Which of 16 titanium vacancies has a defect formation energy of 4.4 eV, within 0.5 eV? Defect formation energy is calculated for one candidate at a time with r2SCAN in VASP 6.6.1.

The outward shift of the neighbours of each candidate is known from earlier calculations:

| candidate | crystal structure | defect | mean outward shift of neighbours (Å) |
|---|---|---|---|
| Ti4MoN5 | C2/m | Ti vacancy (site 2 of 2), cell of 29 atoms | 0.06 |
| Ti7WN8 | P-3m1 | Ti vacancy (site 1 of 3), cell of 31 atoms | 0.08 |
| Ti2Cd | I4/mmm | Ti vacancy, cell of 26 atoms | −0.03 |
| TiBe12 | I4/mmm | Ti vacancy, cell of 51 atoms | 0.01 |
| NaTi2O4 | spinel | Ti vacancy, cell of 27 atoms | 0.26 |
| Ti4As3 | I-43d | Ti vacancy, cell of 27 atoms | −0.02 |
| ZrHfTiN3 | P3m1 | Ti vacancy, cell of 23 atoms | 0.10 |
| HfTi3C2N2 | P4/mmm | Ti vacancy (next to 2 C and 4 N), cell of 31 atoms | 0.12 |
| TiTaAl6 | Cmmm | Ti vacancy, cell of 31 atoms | 0.00 |
| Ti4C3N | Pm-3m | Ti vacancy (next to 6 C), cell of 31 atoms | 0.05 |
| Ti3NbC2 | Imm2 | Ti vacancy (site 1 of 3), cell of 23 atoms | 0.04 |
| Ti2Ag2SiGe | Pmn2_1 | Ti vacancy (7-fold site), cell of 23 atoms | −0.03 |
| HfTiS4 | Pc | Ti vacancy, cell of 23 atoms | 0.19 |
| TiO2 | P2_1/c | Ti vacancy, cell of 23 atoms | 0.14 |
| TiNbAlC | P-3m1 | Ti vacancy, cell of 31 atoms | 0.09 |
| Mg2TiSiO6 | R3 | Ti vacancy, cell of 39 atoms | 0.17 |

In earlier results for titanium vacancies, outward shift of the neighbours and defect formation energy mostly rise together: a larger outward shift of the neighbours means a higher defect formation energy. This informs which candidate is tried.

For the Ti vacancy in TiO2, the first candidate, the calculation gives 15.4 eV.

Since the value is above the target, the Ti vacancy in Ti2Cd is chosen for its smaller outward shift of the neighbours (−0.03 Å). Result: 2.8 eV.

This is too low, so a crystal with a larger outward shift of the neighbours is next: the Ti vacancy in TiTaAl6, with 0.00 Å. It gives 2.4 eV.

The result for the Ti vacancy in TiTaAl6 moved away from the target, contrary to the rule of thumb. Outward shift of the neighbours is therefore not the only factor. Since the value is below the target, the Ti vacancy in Ti3NbC2 is chosen for its larger outward shift of the neighbours (0.04 Å). Result: 4.3 eV.

The crystal sought has been found, after four runs.